The aim of this series is to determine at which strain along [001] under uniaxial stress the volume per atom of LiAl (Fd-3m) reaches 15.830 Å³, within 0.009 Å³. Calculations with PET-OMAD-S in UPET are used to answer this. Calculations can be carried out only at the following settings: 0, +1, +2 and +3 %.

The initial run was made at +1 % and produced 15.811 Å³. It is established that stretching a crystal usually gives it more volume. Given that the value so far is too low, the next setting to examine is +3 %, and its result is 15.901 Å³. Since the target falls between the values obtained at +1 % and +3 %, an intermediate setting, +2 %, was chosen next. The result was 15.857 Å³. Between the neighbouring settings +1 % and +2 % the result passes the target of 15.830 Å³, yet neither setting lies within the tolerance. The nearest result is that of +1 %, namely 15.811 Å³. Interpolating linearly, the target would be reached at roughly +1.4 %.